### Picking one of the crystals of two elements by its minimum direct gap

Among 14 crystals of two elements, we are looking for one whose minimum direct gap is 5.230 eV, to within 0.200 eV. Each candidate is calculated in turn with HSEsol in VASP. All calculations start from crystal structures relaxed with PBE+D3(BJ). The table below lists the mean atomic mass of each candidate, which is already known.

| candidate | structure | mean atomic mass (u) |
|---|---|---|
| HgS | P3_221 | 116.3 |
| As2Se3 | P2_1/c | 77.4 |
| SnF4 | I4/mmm | 38.9 |
| GaTe | P-6m2 | 98.7 |
| HfCl4 | P2/c | 64.1 |
| In2S3 | R-3m | 65.2 |
| GeF4 | I4/mmm | 29.7 |
| In2Se3 | Imm2 | 93.3 |
| Bi2S3 | R-3m | 102.8 |
| As2S3 | R-3m | 49.2 |
| Nb3Br8 | R-3m | 83.5 |
| CdCl2 | P-4m2 | 61.1 |
| HfSe2 | CdI2 type | 112.1 |
| Bi2Te3 | R-3m | 160.2 |

Among crystals of two elements, a higher mean atomic mass usually goes with a smaller minimum direct gap, according to earlier results. This helps us decide which candidate to try next.

Starting with Bi2S3, we find a minimum direct gap of 0.994 eV. The value lies below the target, so we turn to SnF4, whose mean atomic mass of 38.9 u is lower. It comes out at 5.283 eV. This is the crystal that meets the target, found after two runs.